# Searching elemental crystals for a target maximum zone-centre phonon frequency without LO shift

The aim is to find, among 15 elemental crystals, a crystal whose maximum zone-centre phonon frequency without LO shift is 291.4 cm⁻¹ within 20.0 cm⁻¹. We use LDA in CP2K and calculate one candidate at a time. The bulk modulus of each candidate is known from previous calculations and is given in the table.

| candidate | structure | bulk modulus (GPa) |
|---|---|---|
| Se | P3_121 | 39.1 |
| Si | Cmcm | 84.0 |
| Sn | I4_1/amd | 58.2 |
| Sn | diamond | 45.7 |
| Ge | P6_3/mmc | 73.0 |
| Si | diamond | 96.8 |
| Sn | P6_3/mmc | 46.0 |
| Te | P3_121 | 39.7 |
| Ge | diamond | 72.7 |
| Ge | I4_1/amd | 73.4 |
| As | R-3m | 64.3 |
| Si | P6_3/mmc | 96.8 |
| Si | C2/m | 88.1 |
| Te | P3_221 | 39.9 |
| Si | R-3 | 89.6 |

Among elemental crystals, a higher bulk modulus has in earlier results mostly gone with a higher maximum zone-centre phonon frequency without LO shift, and we use this to pick the next candidate. For Si (C2/m), the first candidate, the maximum zone-centre phonon frequency without LO shift is 542.8 cm⁻¹. Since the value is too high, we move to Sn (I4_1/amd), which has a lower bulk modulus (58.2 GPa). The result is 129.8 cm⁻¹. From the last two results, a linear estimate suggests a bulk modulus of about 69.9 GPa. We take Ge (diamond), the nearest remaining crystal at 72.7 GPa, and get 295.7 cm⁻¹. This crystal is the one we were looking for.